## Locating the biaxial strain in the (001) plane at which MnAu2 (I4/mmm) attains a prescribed in-plane stress

Calculations with PBEsol in VASP are used to determine the biaxial strain in the (001) plane at which MnAu2 (I4/mmm) attains an in-plane stress of 4.811 GPa, to within 0.400 GPa. The search is confined to the settings -3, -1.5, +1.5 and +3 %, since these are the only ones at which a run can be made.

Starting at -3 %, one obtains -4.182 GPa.

It is known that more stretching needs more tensile stress. With the current value too low, this fixes the side on which the search must continue, and the run with +1.5 % returned 2.139 GPa.

Drawing a straight line through the last two points, one expects the target near +3.4 %. The run at +3 %, the nearest setting to this, yields 4.621 GPa.

This lies within the tolerance, and the search ends here.